Task: find the thickness of a film with (110) faces at which Zn2SiO4 (I-42d) has a mean nearest-neighbour distance of 1.6956 Å, give or take 0.0008 Å. Each run uses rigid-ion Morse in LAMMPS. Calculations can be run at 5, 7.5, 9.9 and 12.4 Å, and at no other setting.

The first run is at 7.5 Å. It gives 1.6909 Å.
That is too low. A second point is needed to see the trend. At 5 Å the value is 1.6826 Å.
The last step was in the wrong direction. We try 12.4 Å instead, on the other side, which gives 1.6989 Å.
The results at 7.5 Å and 12.4 Å bracket the target. We try 9.9 Å, which lies between them, and get 1.6958 Å.
That lies within the tolerance. The search is complete after four runs.